Target: formation energy of −0.29 eV/atom, within 0.02 eV/atom, among 14 crystals that contain tellurium. Method vdW-DF-cx, program SIESTA, one candidate per run.

Already available for all candidates is the mean atomic mass:

| candidate | mean atomic mass (u) |
|---|---|
| Be3CdTe2S2 (R3m) | 57.35 |
| PtMoTeSe3 (P3m1) | 109.26 |
| ZnSn2Te3 (P-3m1) | 114.27 |
| ZnPbTe2 (R-3m) | 131.94 |
| GeBi2Te4 (R-3m) | 143.00 |
| HfPd4Te5Se5 (P3m1) | 109.14 |
| Sn5Te2S3 (R-3m) | 94.49 |
| TaMoTeSe3 (P3m1) | 106.90 |
| TiPt4Te6Se4 (P3m1) | 127.31 |
| MgZnTeSe (R3m) | 74.06 |
| Ge2BiSbTe5 (R3m) | 123.78 |
| LiGaTe2 (I4/mcm) | 82.97 |
| In4TeSeS2 (Cm) | 91.25 |
| Zn2GaCuTe4 (I-42m) | 96.80 |

Earlier results for crystals that contain tellurium show that those with a higher mean atomic mass mostly have a higher formation energy. This trend, which holds for crystals that contain tellurium, was used to guide the choice.

1. The first candidate is Sn5Te2S3. Its formation energy comes out as −0.51 eV/atom.
2. Below target, hence a candidate with a higher mean atomic mass: Ge2BiSbTe5 (mean atomic mass 123.78 u) gives −0.14 eV/atom.
3. The target corresponds, by a straight line through the two latest results, to a mean atomic mass of about 111.91 u. ZnSn2Te3 is closest at 114.27 u. It gives −0.26 eV/atom.
4. A straight line through the last two results puts the target at a mean atomic mass of about 111.89 u. Of those left, PtMoTeSe3 comes nearest (109.26 u) and gives −0.28 eV/atom.

This matches the target within the tolerance, and the search ends with this crystal.